# Search among crystals that contain mercury for a crystal with a prescribed formation energy

Calculations with SIESTA 5.4.2 at the PBEsol level were carried out candidate by candidate to find which of 12 crystals that contain mercury has a formation energy of −1.6368 eV/atom within 0.0200 eV/atom.

Table entries below give the volume per atom of each candidate as known from earlier calculations.

<table>
<tr><th>candidate</th><th>structure</th><th>volume per atom (Å³)</th></tr>
<tr><td>Mg2Hg3SeS4</td><td>R3m</td><td>25.263</td></tr>
<tr><td>Cd2Hg2SO3</td><td>P4/mmm</td><td>15.313</td></tr>
<tr><td>MgCdHg2Se4</td><td>Pmm2</td><td>28.316</td></tr>
<tr><td>In2HgS4</td><td>spinel</td><td>23.394</td></tr>
<tr><td>MgCd2HgS4</td><td>P1</td><td>24.165</td></tr>
<tr><td>MgZn2Hg2S5</td><td>Imm2</td><td>22.466</td></tr>
<tr><td>AlTlHgTe4</td><td>I-4</td><td>32.689</td></tr>
<tr><td>MgHgO2</td><td>P3m1</td><td>14.362</td></tr>
<tr><td>HgSO4</td><td>F-43m</td><td>25.129</td></tr>
<tr><td>Ga2HgS4</td><td>Aem2</td><td>21.874</td></tr>
<tr><td>ZnCdHg3Te4Se</td><td>Cm</td><td>32.748</td></tr>
<tr><td>ZnHgSe2</td><td>Cm</td><td>25.975</td></tr>
</table>

Earlier results for crystals that contain mercury show that those with a larger volume per atom mostly have a higher formation energy. This guides the choice among the candidates.

1. A first calculation for MgZn2Hg2S5 gives −0.7348 eV/atom.
2. With the result above the target, we turned to MgHgO2, whose volume per atom of 14.362 Å³ is smaller, and found −1.6389 eV/atom.

Since this lies within the tolerance, this crystal is the one that was looked for, and two runs were needed in all.